Which of these 9 crystals of space group I-4 reaches a mean nearest-neighbour distance of 2.4347 Å (within 0.0300 Å)? We check one candidate after another with MACE-MPA-0 calculations in MACE. We already have the mean atomic mass for each candidate, so we list it here:

| candidate | mean atomic mass (u) |
|---|---|
| BaRuSnPbO6 | 66.0 |
| Zn2InPN4 | 41.6 |
| BaZrHfSnO6 | 62.2 |
| MgZnAlCuTe4 | 86.3 |
| NaGa2AgSe4 | 73.3 |
| CdCu2GeTe4 | 102.8 |
| Zr2HfGeO8 | 46.8 |
| ZnCu2SnO4 | 46.9 |
| CdCuAgSnSe4 | 89.8 |

To choose among the candidates, we lean on earlier results for crystals of space group I-4. In those, a higher mean atomic mass mostly came with a larger mean nearest-neighbour distance.

We start with ZnCu2SnO4, which gives 2.0296 Å. That is too low, so we pick a crystal with a higher mean atomic mass next: NaGa2AgSe4, whose mean atomic mass is 73.3 u. It gives 2.5280 Å. From the last two results, a straight line suggests a mean atomic mass of about 68.4 u. Among the remaining crystals, BaRuSnPbO6 with 66.0 u is closest. It gives 2.1754 Å. We stopped here without a match. Going by the results so far and the rule we searched with, the crystal we want should have a mean atomic mass between 66.0 u and 73.3 u, but none of the untried candidates falls in that range. The closest we got was NaGa2AgSe4, at 2.5280 Å.